We want to find, among 11 crystals that contain gallium, one whose minimum direct gap is 2.604 eV to within 0.100 eV. Each candidate is calculated in turn with SCAN in GPAW. Before these calculations, all structures were relaxed with LDA.

The mean atomic mass is already known for every candidate and is listed below.

```
candidate   structure  mean atomic mass (u)
GaIn2AsP2        Imm2                 72.71
GaSb         wurtzite                 95.74
ScAlGa2Se6         R3                 68.52
GaP          wurtzite                 50.35
Ga4AsP3          Amm2                 55.84
GaBiO3            R3c                 65.34
ScAlGa2O6          R3                 30.74
Ga4SbP3          Amm2                 61.70
GaAs         wurtzite                 72.32
GaAlP2           P3m1                 39.66
ScAlGa2S6          R3                 40.37
```

The choice is guided by a pattern seen in earlier results for crystals that contain gallium: a higher mean atomic mass mostly comes with a smaller minimum direct gap.

The first candidate is Ga4AsP3, and its minimum direct gap comes out as 1.694 eV.

Below target. The next choice is ScAlGa2S6, with a lower mean atomic mass of 40.37 u. Its result is 2.051 eV.

Below target. A candidate with a lower mean atomic mass is taken: ScAlGa2O6, mean atomic mass = 30.74 u, giving 4.787 eV.

A linear estimate based on the last two results points to a mean atomic mass of about 38.42 u. Among the candidates still open, GaAlP2 (39.66 u) is nearest, giving 2.146 eV.

The search is closed without a match. In the course of four runs, the computed results and the search rule together indicated that the crystal we want should have a mean atomic mass between 30.74 u and 39.66 u, yet none of the candidates still left to try has a mean atomic mass in that span. The closest we came was with GaAlP2, at 2.146 eV.